Locating a wanted minimum direct gap among crystals of two elements

Among 9 crystals of two elements, one with a minimum direct gap of 4.7 eV within 0.1 eV is the goal. We compute the minimum direct gap candidate by candidate with G0W0@HSE06 in VASP 6.6.1. Before these calculations, the crystal structures had been relaxed with r2SCAN+D3(BJ).

We already know the mean atomic mass of every candidate and list it below.

```
candidate          mean atomic mass (u)
Se2C (rutile)                     56.65
SeO2 (Aea2)                       36.99
MoSe2 (P6_3/mmc)                  84.63
CS2 (rutile)                      25.38
SnSe2 (CdI2 type)                 92.22
SO2 (Aea2)                        21.35
Te2C (rutile)                     89.07
HfS2 (CdI2 type)                  80.87
PtS2 (CdI2 type)                  86.40
```

Earlier results for crystals of two elements show that those with a higher mean atomic mass mostly have a smaller minimum direct gap, and this guides the choice of the next candidate.

For the first candidate, Se2C, the calculation gives 4.5 eV. The value lies below the target, and SeO2, with a lower mean atomic mass of 36.99 u, comes next. The calculation yields 4.7 eV. This crystal fits the target of 4.7 eV, and the search concludes after two runs in total.